**The biaxial strain in the (100) plane at which Zr2HfTiO8 (Pm) attains a chosen mean nearest-neighbour distance**

Using VASP with PBEsol, we looked for the biaxial strain in the (100) plane at which Zr2HfTiO8 (Pm) attains a mean nearest-neighbour distance of 2.010 Å, accepting results within 0.001 Å. Runs are available at -2.25, -1.5, -0.75 and 0 % and at no other settings.

Beginning at 0 %, we find 2.021 Å. The value so far is too high. Since stretching a crystal usually moves its atoms apart, the next run moved to -0.75 %, which gave 2.016 Å. Following a straight line through the two most recent runs, we expect the target around -1.65 %. At -1.5 %, the nearest available setting, we obtain 2.010 Å. This is within the tolerance of the target value, so the search ends here after three runs.